**Finding the isotropic strain that gives KBr (rock salt) a chosen width of the top valence band**

For KBr (rock salt), the aim is a width of the top valence band of 0.44 eV, within 0.02 eV. The isotropic strain is varied, and each setting is calculated with PBE in the unnamed plane-wave code. No settings other than -2, -1, 0 and +3 % can be run.

At -1 %, the first calculation gives 0.52 eV. This value is too high. One run does not show which way to move, so a second run is made at 0 %. It gives 0.49 eV. A straight line through the last two runs reaches the target at about +1.7 %. The nearest available setting is +3 %, which gives 0.41 eV. The search ends without a setting inside the tolerance. The target of 0.44 eV falls between the results for the adjacent settings 0 % and +3 %. The better of these is +3 %, which gives 0.41 eV. Interpolating linearly between them gives roughly +1.9 %.